Out of 14 crystals that contain lead, we want the one with a mean nearest-neighbour distance of 2.783 Å, give or take 0.030 Å. Each candidate gets its own r2SCAN run in GPAW 26.7.0. We don't have to calculate the mean atomic mass. It's already known for every candidate:

| candidate | mean atomic mass (u) |
|---|---|
| PbCl2 (fluorite) | 92.70 |
| K2CuPbI6 (Fm-3m) | 111.03 |
| Sn8Pb2Te8SeS (Cmmm) | 124.80 |
| CaPb2P2 (P-3m1) | 103.29 |
| CdPbTe2 (I4/mcm) | 143.70 |
| Li2CuPb (F-43m) | 71.16 |
| SnPb3S4 (P4/mmm) | 108.57 |
| PbH2 (rutile) | 69.74 |
| SnPb2Se3 (I4/mmm) | 128.34 |
| Au2Pb (cubic Laves) | 200.38 |
| VPbS3 (cubic perovskite) | 70.86 |
| Au3Pb (Fm-3m) | 199.53 |
| AgSn2Pb2 (Ccc2) | 151.94 |
| Si3Ge3PbC (R3m) | 65.17 |

For crystals that contain lead, a higher mean atomic mass mostly goes with a larger mean nearest-neighbour distance. That is what earlier results show. So it guides our choice. The first run is AgSn2Pb2, and it gives 2.936 Å. Above target. Next is SnPb2Se3, whose mean atomic mass is lower, at 128.34 u. We get 3.030 Å. With SnPb2Se3 we drifted away from the target. So there's more to it than the mean atomic mass. Let's continue. A candidate with a lower mean atomic mass should bring the value down. The next one is PbCl2, whose mean atomic mass is 92.70 u, and it gives 3.028 Å. The value is too high, so we move to a lower mean atomic mass. We take Si3Ge3PbC (65.17 u) and get 2.204 Å. Linear estimate: a mean atomic mass of about 84.51 u. Closest remaining: Li2CuPb, at 71.16 u. Value: 2.772 Å. That matches 2.783 Å. This is the one. It took five runs.